# Screening crystals of three elements for a target mean nearest-neighbour distance

Which of 10 crystals of three elements has a mean nearest-neighbour distance of 2.44 Å, within 0.04 Å? To find out, the mean nearest-neighbour distance is calculated with LDA in SIESTA, one candidate at a time. The following table lists the known mean atomic mass of each candidate.

```
candidate          mean atomic mass (u)
AlInSe3 (R-3c)                    75.74
ZnSn2O3 (P4/nmm)                  58.47
Pd4SiGe3 (Pm)                     83.96
Ba2PbAs2 (Cmc2_1)                126.34
Ga2BiP (I-42d)                    94.85
BaBiO3 (C2/m)                     78.86
BiVO4 (Cmmm)                      53.99
GaBP2 (P3m1)                      35.62
BiSb7Te12 (R3m)                  129.62
NiReP (Pnma)                      91.96
```

A pattern from earlier results for crystals of three elements helps here: those whose mean atomic mass is higher mostly have a mean nearest-neighbour distance that is larger.

Calculated first, NiReP yields a mean nearest-neighbour distance of 2.23 Å.

Since the result is too low, the search turns to Ba2PbAs2, whose mean atomic mass is higher at 126.34 u. Its result is 2.97 Å.

A linear estimate from the last two results points to a mean atomic mass near 101.72 u. The closest remaining candidate is Ga2BiP, with 94.85 u, and its result is 2.46 Å.

That is close enough to the target to end the search, after three runs, with this crystal.